My goal was to find, among 11 crystals of space group R3m, one whose minimum direct gap comes to 1.238 eV within 0.100 eV. I ran revPBE calculations in SIESTA for one candidate at a time. The atomic positions and cells were taken from a prior PBEsol relaxation.

Here are the candidates with their mean atomic mass, which I had beforehand:

```
candidate  mean atomic mass (u)
Tl3AsSe3                 132.14
AlInCd3O6                 52.28
Zn3AlInO6                 39.45
SrCaPt3O8                 64.69
InGaZnO4                  44.85
Mg4CdS5                   36.99
AlIn3Sb4                 107.31
ZnHgTeSe                 118.14
Ge2SiN4                   32.77
Si6GeC7                   23.23
Zn4HgS5                   62.24
```

For crystals of space group R3m, previous results suggest that a higher mean atomic mass tends to mean a smaller minimum direct gap, and I picked candidates accordingly.

First up was Ge2SiN4, at 2.021 eV. Too high. Next I took Zn4HgS5, whose mean atomic mass is higher (62.24 u), and got 1.240 eV. That makes this the crystal I was after, matching 1.238 eV closely enough.